### ZnRu2Ge (P4/mmm): setting the density by means of the share of Ru replaced by Fe

Which share of Ru replaced by Fe brings the density of ZnRu2Ge (P4/mmm) to 10.2 g/cm³, within 0.1 g/cm³, was established by successive PET-OMat-S calculations with UPET 0.3.1. Calculations are available only at 0, 25, 50, 75 and 100 %, so the search is confined to these settings.

A first run at 100 % produces 8.5 g/cm³.
With the first run placed at one end of the range of settings and its result too low, the remaining candidates all lay on one side, and the following run, at 50 %, gave 9.2 g/cm³.
The previous step fell short of the target, so the setting was taken further, to 0 %, where the value is 10.2 g/cm³.
This is close enough to the target of 10.2 g/cm³, and the search ended after three runs.